## Finding the biaxial strain in the (0001) plane at which LiRhO2 (R-3m) reaches a set volume per atom

The question is at which biaxial strain in the (0001) plane the volume per atom of LiRhO2 (R-3m) comes to 9.110 Å³, within 0.020 Å³. The runs use PET-OMAD-S in UPET 0.3.1. The choice of setting is limited to -3, -2, -1 and 0 %.

The search starts at 0 %. The result is 9.315 Å³. The value so far is too high. Since stretching a crystal usually gives it more volume, the next setting is -1 %. It gives 9.217 Å³.

A linear estimate from the last two runs gives about -2.1 %. The run is made at -2 %, the nearest setting. Result: 9.116 Å³. The result is close enough to the target. No further run is needed.